Locating the biaxial strain in the (0001) plane at which ReSeS (P-3m1) reached the desired density of states near the Fermi level

The question was at which biaxial strain in the (0001) plane the density of states near the Fermi level of ReSeS (P-3m1) would reach 0.701 states/eV per atom, within 0.004 states/eV per atom. Calculations with PBE+D3(BJ) in GPAW 26.7.0 were used to answer it. No settings other than -2, -1, 0, +1 and +2 % could be used for the runs.

The search began at -2 %, where the value came out at 0.620 states/eV per atom.

A value that was too low came from the first run, which had used the outermost setting. This left settings on a single side, and the run with 0 % that came next gave 0.635 states/eV per atom.

The last step had gone the right way but not far enough, so the next run went further, to +2 %, and gave 0.703 states/eV per atom.

This result met the target of 0.701 states/eV per atom within the tolerance, which ended the search after three runs.

Exactly 0.701 states/eV per atom would have required a setting of about +1.94 %, as interpolated between the runs.